**Biaxial strain in the (11-20) plane needed for a given in-plane stress in TiCrC2 (R-3m)**

Which biaxial strain in the (11-20) plane gives TiCrC2 (R-3m) an in-plane stress of 5.21 GPa, to within 1.00 GPa? PBEsol runs in VASP settle this. The accessible settings are limited to -1.5, -0.75, +0.75 and +1.5 %.

The search starts at −0.75 %, which gives −4.95 GPa. So far the value is too low, and more stretching needs more tensile stress. Hence the next run uses +0.75 %. Result: 4.71 GPa. The target 5.21 GPa is met within the tolerance, and the search ends.